**Finding the pressure that gives a target volume per atom for Ca5Ga2As6 (Pbam)**

Target: volume per atom of Ca5Ga2As6 (Pbam) equal to 23.90 Å³ within 0.04 Å³, varying pressure. Method r2SCAN, code VASP. There are no runs outside 0, 0.5, 1 and 2 GPa, so intermediate settings cannot be checked.

Starting at 0 GPa gives 23.98 Å³. Current result: too high. Pressure lowers the volume per atom, so the correction points one way, and 1 GPa is the next run. It gives 23.55 Å³. Between 0 GPa and 1 GPa the value crosses the target, so 0.5 GPa comes next. It gives 23.76 Å³. Result: no match. The neighbouring settings 0 GPa and 0.5 GPa straddle 23.90 Å³, and neither is within the tolerance. 0 GPa is nearest, at 23.98 Å³, and a linear estimate between them places the target at about 0.18 GPa.